**Finding the pressure at which MoS2 (P6_3/mmc) has the desired minimum direct gap**

Calculations with HSE06, run in VASP, are used to find the pressure that gives MoS2 (P6_3/mmc) a minimum direct gap of 2.36 eV within 0.01 eV. Before these calculations, the structures were relaxed with rev-vdW-DF2, which is not the method used here. Only the settings 0, 1.5, 3 and 4.5 GPa are available for runs.

The initial run at 0 GPa gives a value of 2.27 eV.

The first value, obtained at the extreme setting, falls short of the target. Only one side is left open, and the next run, with 3 GPa, gives 2.33 eV.

From a straight line through the last two points, about 4.5 GPa is expected to meet the target. The nearest setting is 4.5 GPa, and it gives 2.36 eV.

This agrees with the target of 2.36 eV within the tolerance. The search stops.